Matching a desired minimum direct gap across crystals that contain oxygen

Which of 14 crystals that contain oxygen has a minimum direct gap of 5.32 eV, within 0.20 eV? The minimum direct gap is determined for one candidate at a time with the unnamed code using RS-DDH. Before these calculations, all structures were relaxed using r2SCAN. Listed below is the known mean atomic mass of each candidate crystal.

```
candidate	mean atomic mass (u)
MgO2 (Pa-3)	18.77
Ag3AsO4 (R3c)	57.82
Sc2TiSnO7 (Cm)	33.50
BaTiO3 (Amm2)	46.64
Sc2GeSnO7 (Cm)	35.75
MgAl2O4 (spinel)	20.32
SrMgO2 (Cmcm)	35.98
HfZn2SiO6 (R3)	43.33
BaSnO3 (cubic perovskite)	60.81
Ba2CuO2F (R-3m)	64.87
Ag3PO4 (R3c)	52.32
BaSrO4 (Cmmm)	48.16
SrZnO2 (Cmcm)	46.25
ZnGeO3 (R-3)	37.20
```

Earlier results for crystals that contain oxygen point to a common trend: where the mean atomic mass is higher, the minimum direct gap is mostly smaller. This relation guided the choice of candidates.

The first candidate is BaTiO3, whose minimum direct gap comes out as 4.44 eV. Too low a result leads next to ZnGeO3, whose mean atomic mass of 37.20 u is lower, and the calculation gives 5.32 eV. This value matches the target of 5.32 eV within the tolerance, so this crystal is the one sought.